We seek a crystal among 9 crystals that contain lithium with a Fermi velocity of 8.93 ×10⁵ m/s, within 0.10 ×10⁵ m/s. The Fermi velocity is computed for one candidate at a time. The calculations use r2SCAN+D3(BJ) in GPAW 26.7.0.

Earlier calculations give the mean nearest-neighbour distance of each candidate. The table lists these values.

\begin{tabular}{lr}
\hline
candidate & mean nearest-neighbour distance (Å) \\
\hline
LiMg2Ag (Heusler) & 2.8500 \\
LiAu (CsCl type) & 2.6635 \\
Li3Ag (Fm-3m) & 2.7533 \\
Li3Ge (Fm-3m) & 2.6600 \\
Li2CuAs (Heusler) & 2.5610 \\
LiHg (CsCl type) & 2.8370 \\
LiMg2Hg (Heusler) & 2.8941 \\
Li3In (Fm-3m) & 2.8418 \\
Li3Pb (Fm-3m) & 2.8533 \\
\hline
\end{tabular}

We limit the rule to crystals that contain lithium. For these, earlier results show that a larger mean nearest-neighbour distance mostly means a higher Fermi velocity. The next candidate is chosen accordingly.

The first candidate is LiHg. Its Fermi velocity comes out as 12.47 ×10⁵ m/s.

The value is too high. We choose Li3Ge, whose mean nearest-neighbour distance is smaller, at 2.6600 Å. It returns 7.93 ×10⁵ m/s.

A straight line through the last two results puts the target at a mean nearest-neighbour distance of about 2.6990 Å. Among those left, LiAu comes nearest, at 2.6635 Å. It gives 11.56 ×10⁵ m/s.

The search is complete, with no crystal found. The bounds on the mean nearest-neighbour distance are 2.6600 Å and 2.6635 Å. They come from the results so far together with the guiding rule. Every untried candidate lies outside them. The closest result belongs to Li3Ge, at 7.93 ×10⁵ m/s.